# Which share of Ga replaced by In gives GaAs (zinc blende) the volume per atom we want

Take GaAs (zinc blende). Which share of Ga replaced by In gives it a volume per atom of 23.825 Å³, to within 0.300 Å³? We'll find out by running PBE in VASP 6.6.1. We can't pick any setting we like. We can run at 0, 25, 50, 75 and 100 %, and only there.

Let's begin at 25 %. We get 25.190 Å³. That's too high. One run doesn't tell us which way to go. So we try 75 % next. It gives 28.101 Å³. Put a straight line through those two points. The target sits at roughly 2 %. We run 0 %, the nearest setting, and get 23.735 Å³. That is inside the tolerance. We end the search after three runs.